Which strain along [1-100] under uniaxial stress brings Ge4SnTe2S3 (R3m) to the wanted mean nearest-neighbour distance

To find the strain along [1-100] under uniaxial stress at which the mean nearest-neighbour distance of Ge4SnTe2S3 (R3m) comes to 2.6452 Å (within 0.0040 Å), I did a series of rev-vdW-DF2 calculations with VASP. For the setting itself, the options are limited to -4.5, -3, -1.5 and 0 %.

At 0 %, the first result was 2.7202 Å. With the current value too high, and given that stretching a crystal usually moves its atoms apart, the sensible next step was -1.5 %. It produced 2.6834 Å. A straight line through the last two runs reaches the target at about -3.1 %. The nearest setting available is -3 %, which gave 2.6639 Å. Drawing a straight line through the last two results puts the target near -4.4 %, so I went to the closest setting, -4.5 %, and got 2.6475 Å. Since that falls inside the tolerance, no further runs were needed. In total it took four runs.